For BC2N (Pmm2), the aim is a mean nearest-neighbour distance of 1.5489 Å within 0.0080 Å, reached by varying the share of N replaced by P. The runs use PBEsol in VASP. Calculations are available only at the settings 0, 33.3, 66.7 and 100 %.

The opening run is made at 66.7 % and gives 1.6364 Å. The result lies above the target. Since one run alone does not indicate the direction, a second run follows at 33.3 %, giving 1.5871 Å. The last two runs, joined by a straight line, point to roughly 7 %. At 0 %, the closest setting that can be used, the result is 1.5441 Å. The result therefore matches the target of 1.5489 Å within the tolerance, and no further runs are needed.